I wanted the pressure at which Pd (fcc) has a density of states near the Fermi level of 2.067 states/eV per atom, to within 0.005 states/eV per atom. To find it, I ran PBEsol in VASP. I have 0, 2.5, 5 and 7.5 GPa to choose from when setting up runs, and nothing in between.

Starting at 0 GPa, I get 2.138 states/eV per atom. The next run uses 2.5 GPa and gives 2.109 states/eV per atom. I chose it because the first run, made at the extreme setting, gave a result that was too high, so only settings on one side were left. A straight line through the last two runs reaches the target at about 6.1 GPa. The nearest setting available is 5 GPa, which gives 2.082 states/eV per atom. The linear estimate from the last two points is about 6.4 GPa. I ran the closest available setting, 7.5 GPa, and got 2.056 states/eV per atom. I stopped here without a setting that works. The neighbours 5 GPa and 7.5 GPa give results on either side of 2.067 states/eV per atom, and neither falls within the tolerance. 7.5 GPa comes closest with 2.056 states/eV per atom. Interpolating linearly between them gives about 6.4 GPa.